Among 15 crystals of space group P3m1, we seek one whose minimum optical phonon frequency is 44.87 cm⁻¹, to within 4.00 cm⁻¹. Runs in UPET with PET-OMat-S give the minimum optical phonon frequency candidate by candidate.

The bulk modulus of each candidate is known from earlier calculations and appears below.

```
candidate,bulk modulus (GPa)
NiPt2Rh,221.75
ZrHfNbN3,254.88
AlGaBAs3,75.38
Al4Ni3Cu2Ir,140.88
ZrNb4AlN6,263.38
Al2NiRh,141.00
NbMoCN,304.15
CdSnPbS3,57.27
Zn4TeSe2S,53.39
Co9Cu5,169.30
CoNiPt2,214.02
Zr3Al2W3C4,183.12
ZrHf2CN2,230.52
Zn2Hg2TeS3,48.72
Cd3Hg3TeS5,46.68
```

Earlier results on crystals of space group P3m1 guide the selection. Where the bulk modulus is higher, the minimum optical phonon frequency is mostly higher as well.

The candidate Al4Ni3Cu2Ir goes first and gives 72.97 cm⁻¹. The value is too high. Next comes AlGaBAs3, with a lower bulk modulus of 75.38 GPa, and it gives 58.74 cm⁻¹. Since the value is too high, we choose Cd3Hg3TeS5, whose bulk modulus is lower at 46.68 GPa. Its result is 19.24 cm⁻¹. The last two results, joined by a straight line, call for a bulk modulus near 65.30 GPa. Among the candidates left, CdSnPbS3 at 57.27 GPa comes nearest and gives 43.88 cm⁻¹. The candidate CdSnPbS3 meets the target with 43.88 cm⁻¹, after four runs.